Among 11 crystals that contain bromine, we look for one with a minimum direct gap of 6.95 eV within 0.20 eV, calculating the minimum direct gap with PBE0 in PySCF for one candidate at a time. For the structures, we rely on a prior relaxation with PBEsol. We start from the known mean atomic mass of the candidates, listed below.

| candidate | structure | mean atomic mass (u) |
|---|---|---|
| AgBr | zinc blende | 93.9 |
| K2PdBr4 | P4/mmm | 72.0 |
| NaBr | rock salt | 51.4 |
| TlBr | rock salt | 142.1 |
| CsBr | CsCl type | 106.4 |
| Cu4BrCl3 | P3m1 | 55.1 |
| LiBr | rock salt | 43.4 |
| LiBr | zinc blende | 43.4 |
| TlBr | CsCl type | 142.1 |
| K2AgBr3 | P-3m1 | 71.0 |
| K2PtBr4 | P4/mmm | 84.7 |

For crystals that contain bromine, earlier results link a higher mean atomic mass to a mostly smaller minimum direct gap, and the search relies on this link. The search starts at AgBr, whose minimum direct gap is 2.66 eV. To bring the result up, we take a crystal with a lower mean atomic mass, namely LiBr (zinc blende) at 43.4 u. Its result is 6.93 eV. This crystal is the one the search looks for, so it ends here.